At which pressure does the minimum direct gap of W3MoSe8 (Pmm2) come to 1.363 eV, within 0.020 eV? We run GLLB-SC calculations in GPAW to find out. A relaxation with PBE+D3(BJ) provides the crystal structures for these calculations. We restrict the search to 0, 1.5, 3 and 6 GPa, since the setup allows runs at these settings only.

We begin with a run at 0 GPa, which gives 1.447 eV. At the outermost setting the first run gives a value that is too high. The remaining candidates all lie on one side, and the next run, with 3 GPa, gives 1.272 eV.

Drawing a straight line through the last two results, we expect the target at about 1.4 GPa. The closest setting we can use is 1.5 GPa, which gives 1.351 eV. The result matches 1.363 eV within the tolerance, and the search stops after three runs.

The following table collects every run from the steps above in the order we carried them out.

| pressure (GPa) | minimum direct gap (eV) |
|---|---|
| 0 | 1.447 |
| 3 | 1.272 |
| 1.5 | 1.351 |